Using PySCF with PBEsol, candidates from 9 crystals that contain copper are calculated one by one until the Fermi velocity matches 9.07 ×10⁵ m/s within 0.40 ×10⁵ m/s. Before these calculations, the structures had been relaxed with another method, r2SCAN. Below, the known mean atomic mass of each candidate is listed:

```
candidate   structure  mean atomic mass (u)
CuPd2Sn       Heusler                 98.77
CuPd2Ge       Heusler                 87.25
In3Cu      Cu3Au type                102.00
Cu2ClF         P4/mmm                 45.38
Ga2Cu          P4/mmm                 67.66
VCu         CsCl type                 57.24
Cu2AgSn       Heusler                 88.42
AlCuPd2       Heusler                 75.84
InCuPd2       Heusler                 97.80
```

For crystals that contain copper, the mean atomic mass and the Fermi velocity mostly rise together in earlier results, with a higher mean atomic mass going with a higher Fermi velocity. The choice below follows this. As a first candidate, CuPd2Ge gives 7.28 ×10⁵ m/s. The result is too low, so the search moves to a higher mean atomic mass. For InCuPd2, with 97.80 u, the value is 7.99 ×10⁵ m/s. With the value below the target, In3Cu is chosen for its higher mean atomic mass of 102.00 u. It yields 12.94 ×10⁵ m/s. Drawing a straight line through the last two results gives a mean atomic mass of about 98.72 u. The closest remaining candidate is CuPd2Sn, at 98.77 u, which gives 8.91 ×10⁵ m/s. That is within the tolerance, so this crystal is the answer, found after four runs.